Finding a crystal with a chosen ionisation energy among films that contain gallium

An ionisation energy of 5.356 eV, to within 0.060 eV, is sought among 13 films that contain gallium. Each candidate in turn is calculated with r2SCAN in VASP 6.6.1. Each structure had first been relaxed with PBE. Previous calculations give the band gap for each of the candidates. These values are set out in the table that follows.

| candidate | crystal structure | film | band gap (eV) |
|---|---|---|---|
| Al5Ga3B2N10(11-20) | – | 8 Å, B at the surface | 2.542 |
| Ga2O3(100) | C2/m | 12.1 Å | 2.597 |
| Ga3In2P5(010) | Cm | 6.0 Å | 0.803 |
| GaIn2Sb2As(010) | Imm2 | 13.5 Å | 0.177 |
| Al2GaSb3(11-20) | P3m1 | 8.8 Å | 0.974 |
| Ga5Sb2As3(110) | – | 10 Å, Sb at the surface | 0.608 |
| GaAlN2(010) | Pmc2_1 | 5.5 Å | 2.545 |
| Al4GaP5(100) | I-4m2 | 3.9 Å | 2.533 |
| GaIn4As3P2(100) | Imm2 | 8.5 Å | 1.198 |
| Al2Ga2InSb5(11-20) | R3m | 4.5 Å | 1.398 |
| Ga2AsP(11-20) | P3m1 | 7.9 Å | 1.828 |
| Ga3As2N(100) | Imm2 | 3.8 Å | 2.197 |
| GaInSbP(11-20) | P3m1 | 6.4 Å | 0.515 |

Earlier results for films that contain gallium show that those with a larger band gap mostly have a higher ionisation energy. This trend, which holds for films that contain gallium, guides the choice of candidates.

First, Ga2O3(100) is calculated, giving an ionisation energy of 7.394 eV. This is too high, so the next candidate has a smaller band gap: GaIn2Sb2As(010), with 0.177 eV. It gives 4.638 eV. Joining the last two results by a straight line gives a band gap of about 0.807 eV for the target. Ga3In2P5(010), with 0.803 eV, is the closest of those remaining and gives 5.536 eV. The last two results, taken on a straight line, point to a band gap of about 0.678 eV. Of those still untried, Ga5Sb2As3(110) (0.608 eV) lies closest, and it gives 4.684 eV. The search ends here without a result. By the rule applied and the data gathered, the band gap of the wanted crystal ought to lie between 0.608 eV and 0.803 eV. No remaining candidate has a value in this window. The closest approach was 5.536 eV, for Ga3In2P5(010).